The question for Sc3RuC4 (Immm) is at which biaxial strain in the (001) plane its mean nearest-neighbour distance reaches 1.858 Å, within 0.001 Å. We are answering it with PET-MAD-S 1.6 calculations in UPET. Only -3, -2, -1 and 0 % are open to us as settings for the runs.

The first run, at -1 %, gives 1.876 Å. Our current value is too high, and stretching a crystal usually moves its atoms apart. That tells us which side to search, so the next setting was -2 %, giving 1.867 Å. A straight line through the last two runs reaches the target at about -3.0 %. The nearest setting we can use is -3 %, which gives 1.858 Å. That result falls inside the tolerance, which completes the search.